At what share of Fe replaced by Ta does the maximum atomic spin moment of Fe (bcc) reach 2.168 μB, to within 0.010 μB? This is answered with a series of OFR2 calculations in VASP. Structural relaxation was carried out separately, using PBEsol, before the properties were calculated. Runs are possible at 0, 3.12, 6.25 and 12.5 % and at no other setting.

The search begins with a run at 3.12 %. The result is 2.358 μB.

Too high. A single run cannot indicate the direction of change, so we try 0 % next, which gives 2.175 μB. This meets the target of 2.168 μB within the tolerance, which concludes the search.